# Effective hole mass as a criterion for choosing among crystals of two elements

For 14 crystals of two elements, the effective hole mass is not yet known. The crystal that reaches 2.444 mₑ, within 0.050 mₑ, is located by calculating the candidates successively with GLLB-SC in GPAW. These calculations start from structures that had been relaxed with r2SCAN. For each of the candidates, the band gap is already known from previous calculations and is shown below.

```json
[
  {"candidate": "Sb2O3", "structure": "Fdd2", "band gap (eV)": 5.13},
  {"candidate": "Li3Sb", "structure": "P6_3/mmc", "band gap (eV)": 1.38},
  {"candidate": "SnO2", "structure": "P4_2/nmc", "band gap (eV)": 2.92},
  {"candidate": "AlAs", "structure": "zinc blende", "band gap (eV)": 2.51},
  {"candidate": "Li2O", "structure": "antifluorite", "band gap (eV)": 9.25},
  {"candidate": "BeS", "structure": "P4_2/mnm", "band gap (eV)": 5.34},
  {"candidate": "AlSb", "structure": "wurtzite", "band gap (eV)": 1.90},
  {"candidate": "PbSe", "structure": "rock salt", "band gap (eV)": 1.01},
  {"candidate": "BP", "structure": "zinc blende", "band gap (eV)": 1.83},
  {"candidate": "PbTe", "structure": "rock salt", "band gap (eV)": 1.51},
  {"candidate": "K3Sb", "structure": "Fm-3m", "band gap (eV)": 2.84},
  {"candidate": "SiSe2", "structure": "P6_222", "band gap (eV)": 2.04},
  {"candidate": "SiS2", "structure": "P6_222", "band gap (eV)": 3.63},
  {"candidate": "MgSe", "structure": "rock salt", "band gap (eV)": 3.94}
]
```

Earlier results for crystals of two elements show that those with a larger band gap mostly have a larger effective hole mass. This guides the choice of candidates.

The first calculation concerns K3Sb, and the result is 0.889 mₑ. This is too low, so a crystal with a larger band gap is taken next: Li2O, whose band gap is 9.25 eV. It gives 2.425 mₑ. This crystal is the one sought, and the search concludes after two runs.